# Dependence of the lattice parameter c of LiZnPTe4 (I-4) on share of Te replaced by Se

The aim was to find the share of Te replaced by Se for which the lattice parameter c of LiZnPTe4 (I-4) equals 9.4039 Å within 0.0300 Å. All runs used PBEsol in GPAW 26.7.0. Calculations are available only at the following settings: 0, 50, 75 and 100 %.

We began at 0 %, which yields 9.9584 Å. The first run used the extreme setting and returned a value that was too high. This left settings on a single side of it, of which 50 % was tried next. The result was 9.5120 Å.

Continuing in the same direction, the calculation at 100 % gives 9.3241 Å. From a linear estimate based on the last two runs, the target should be reached near 79 %. The run at 75 %, the nearest available setting, gives 9.4200 Å. This lies within the tolerance of the target value, and the search therefore stops here.